We look for the strain along [100] under uniaxial stress that brings the mean nearest-neighbour distance of TiVSi4 (P2/c) to 2.5079 Å, allowing a deviation of 0.0006 Å. Each run uses CHGNet 0.3.0 in the chgnet package. The available settings are -2, -1, 0, +1 and +2 %, and no other values can be run.

Starting at 0 %, we obtain 2.5057 Å. It is known that stretching a crystal usually moves its atoms apart. Since the value so far is too low, this points the search toward +2 %, and that setting gives 2.5099 Å. The linear estimate from the last two runs is about +1.0 %. The closest setting we can use is +1 %, and there the result is 2.5076 Å. Since this value lies within the tolerance, no further run is needed.

Every calculation mentioned above appears in the table below, listed in the order it was run.

| strain (%) | mean nearest-neighbour distance (Å) |
|---|---|
| 0 | 2.5057 |
| 2 | 2.5099 |
| 1 | 2.5076 |